Surface energy search among films that contain tungsten

Task: find which of 8 films that contain tungsten has a surface energy of 2.29 J/m², within 0.09 J/m². Surface energy calculated one candidate at a time with PBE in CP2K.

Earlier calculations give the following mean nearest-neighbour distance for the candidates.

\begin{tabular}{lrrr}
\hline
candidate & crystal structure & film & mean nearest-neighbour distance (Å) \\
\hline
CoWP(010) & Pnma & 3.8 Å & 2.30 \\
WMo2(001) & Fmmm & 6.7 Å & 2.68 \\
NiPtW(010) & Imm2 & 5.6 Å & 2.60 \\
WN(11-20) & WC type & 8.5 Å & 2.13 \\
NbW2(001) & I4/mmm & 14.5 Å & 2.72 \\
WMoO4(010) & Cmmm & 14.0 Å & 1.96 \\
TiWO4(100) & Cmmm & 13.3 Å & 1.92 \\
TaW(100) & Cmmm & 12.8 Å & 2.72 \\
\hline
\end{tabular}

Guide for the search: in earlier results for films that contain tungsten, surface energy mostly rises with mean nearest-neighbour distance, a larger mean nearest-neighbour distance going with a higher surface energy. First candidate: WMo2(001). Surface energy: 2.94 J/m². Above target, so smaller mean nearest-neighbour distance next: NiPtW(010), mean nearest-neighbour distance 2.60 Å, gives 3.08 J/m². Away from the target with NiPtW(010), contrary to what mean nearest-neighbour distance suggested. Continuing the search. Since the value is above the target, we turn to CoWP(010), with a smaller mean nearest-neighbour distance of 2.30 Å. It returns 2.30 J/m². This crystal fits. No further candidates checked.